Which of the crystals that contain oxygen meets a target effective hole mass

To find an effective hole mass of 2.00 mₑ, within 0.10 mₑ, among 12 crystals that contain oxygen, we evaluate the candidates one at a time with rev-vdW-DF2 in VASP 6.6.1.

Earlier calculations give the band gap of each candidate, as the table below lists.

```
candidate,band gap (eV)
MoO3 (Pnma),1.8
CrMo3O12 (Pm),1.0
Ge3SO6 (P2_1/m),3.0
MgGeSn2O6 (R3),1.9
MgSn3O4 (R3m),1.1
BaSnO2 (P4/nmm),1.7
Si3GeO8 (I-42m),3.7
MgHf2GeO6 (R3),3.0
ZnCdH4O4 (P2/m),1.9
WSiP2O8 (Pm),1.0
Bi4Te3O3 (R3m),0.3
Bi2O3 (Fd-3m),2.4
```

Among crystals that contain oxygen, a larger band gap mostly goes with a larger effective hole mass, as earlier results show. The search uses this to pick candidates.

We begin with CrMo3O12 and obtain 1.80 mₑ. Since the value is too low, the search moves to MgSn3O4, whose band gap is larger at 1.1 eV. Its result is 0.58 mₑ. The result for MgSn3O4 moves away from the target, against the rule of thumb, so the band gap is not all that matters. The search goes on. To raise the result, the next candidate is MgGeSn2O6, whose band gap of 1.9 eV is larger. It gives 1.99 mₑ. This meets the target of 2.00 mₑ, so this crystal is the one sought.